## The density of states near the Fermi level of crystals that contain iridium: looking for a match

Among 12 crystals that contain iridium, we are looking for one whose density of states near the Fermi level is 0.28 states/eV per atom, to within 0.02 states/eV per atom. Each candidate is calculated in turn with PBE in VASP 6.6.1. Earlier calculations give us a starting point: the mean nearest-neighbour distance of each candidate, shown in the table below.

```
candidate          mean nearest-neighbour distance (Å)
Al3IrW (I4mm)                                   2.6394
Mn2HgIr4Ge (R-3m)                               2.5848
Ni3IrSi3Ge (Pm)                                 2.3379
Mn6PdIr (P-6m2)                                 2.4291
ZrIr3B2 (P6/mmm)                                2.3494
TiNiIr2Si4 (Pm)                                 2.3543
SrCaIrO4 (I4mm)                                 2.0980
CuIrMo2 (Pmm2)                                  2.7060
ZrIrSi2 (Pmn2_1)                                2.5539
PtIrSiGe (Pmn2_1)                               2.4558
GaIr3 (P6_3/mmc)                                2.7122
FeIrBi2O6 (P4mm)                                2.0621
```

Among crystals that contain iridium, a larger mean nearest-neighbour distance usually goes with a higher density of states near the Fermi level, according to earlier results. This helps us decide which candidate to try next. We begin with CuIrMo2, which gives 0.71 states/eV per atom. That is too high, so next we take a crystal with a smaller mean nearest-neighbour distance: Ni3IrSi3Ge, whose mean nearest-neighbour distance is 2.3379 Å. It gives 0.28 states/eV per atom. This crystal matches the target of 0.28 states/eV per atom, so the search ends after two runs.